The aim is to find the pressure at which the density of Si7Sn9 (P3m1) reaches 5.11 g/cm³, within 0.02 g/cm³. This is determined by calculations with r2SCAN in VASP 6.6.1. Runs can be performed at 0, 2, 4 and 6 GPa, and at no other setting.

The search starts at 0 GPa, with a result of 4.67 g/cm³. It is known that pressure raises the density. As the value was too low, the search moved to 4 GPa, and the result was 4.97 g/cm³. Linear estimation from the last two runs places the target near 5.9 GPa. The closest available setting, 6 GPa, gives 5.10 g/cm³. This lies within the tolerance of the target value, and the search ends here.